The question is which of 11 crystals of space group P-6m2 has a maximum zone-centre phonon frequency without LO shift of 706.94 cm⁻¹, within 20.00 cm⁻¹. The maximum zone-centre phonon frequency without LO shift is calculated for one candidate at a time with PET-MAD-S 1.6 in UPET.

Earlier calculations already give the bulk modulus for every candidate. These values are collected in the following table.

| candidate | bulk modulus (GPa) |
|---|---|
| Ta2Nb3P5 | 168.9 |
| Zr4AlSiN2 | 140.6 |
| Nb3VC2N2 | 220.7 |
| Ti4AlSbC2 | 138.2 |
| Sr2Ag2PbAs | 44.5 |
| Ta2NbCN2 | 272.9 |
| GaAg2Sn | 66.1 |
| V6AlSiC4 | 195.9 |
| Sc2TaNbN4 | 249.4 |
| TaRuGe | 195.8 |
| BaAs | 35.0 |

For crystals of space group P-6m2, earlier results suggest that a higher bulk modulus mostly goes with a higher maximum zone-centre phonon frequency without LO shift, and the choice of candidates follows this.

First candidate: V6AlSiC4, with a maximum zone-centre phonon frequency without LO shift of 682.75 cm⁻¹.

Since the value is too low, a higher bulk modulus is needed. Nb3VC2N2 has 220.7 GPa and gives 724.32 cm⁻¹.

This is the crystal that was looked for, so the search ends here.